# Finding the pressure that gives TiMoTe2Se2 (Pm) a chosen lattice parameter c

Here we want to know what pressure brings the lattice parameter c of TiMoTe2Se2 (Pm) to 13.1818 Å, within a tolerance of 0.0100 Å. Each step is a calculation with LDA using CP2K. You cannot pick any value you like here. Runs are possible at 0, 0.5, 1 and 1.5 GPa, and at no other settings.

To begin, a run at 1 GPa yields 13.0887 Å. So far the value is too low. Since pressure usually shortens the lattice parameters, the next setting should lie on the side this points to, so we try 0.5 GPa. It gives 13.1799 Å. That is within the tolerance of the target, so the search is finished.